The aim is to identify, among 10 films that contain tellurium, one with an electron affinity of 4.20 eV within 0.04 eV, and to this end the candidates are calculated one at a time with HSEsol in VASP 6.6.1. Before these calculations were carried out, the crystal structures had been relaxed with a different method, PBEsol. As a starting point, the table below collects the band gap of each candidate, as obtained in earlier calculations.

```
candidate          crystal structure                     film  band gap (eV)
InTe(110)                       C2/m                    8.3 Å            0.9
Cd3TeSe2(11-20)                 P3m1                    4.4 Å            2.7
HgCdTe2(100)                  Pmn2_1                    6.9 Å            2.1
GeTe(11-20)                      R3m                    4.2 Å            0.8
Zn3Hg3Te2Se4(100)                  –  11 Å, Te at the surface            1.2
Sn2TeSe(11-20)                  R-3m                    4.3 Å            1.6
Ge2BiSbTe5(010)                   Cm                   12.1 Å            1.0
Hg2TeSe(11-20)                   R3m                   11.2 Å            0.9
CdHg2Te3(11-20)                 P3m1                    9.2 Å            1.5
CdHgTeSe(11-20)                  R3m                    6.7 Å            1.8
```

Previous results for films that contain tellurium suggest an opposing trend: where the band gap is larger, the electron affinity is mostly smaller, and the search draws on this.

The first crystal calculated is CdHg2Te3(11-20), which gives 4.07 eV. Because the value is below the target, Zn3Hg3Te2Se4(100) is tried next, since its band gap of 1.2 eV is smaller. It returns 4.17 eV. This crystal is therefore the one that was sought, and the search ends here.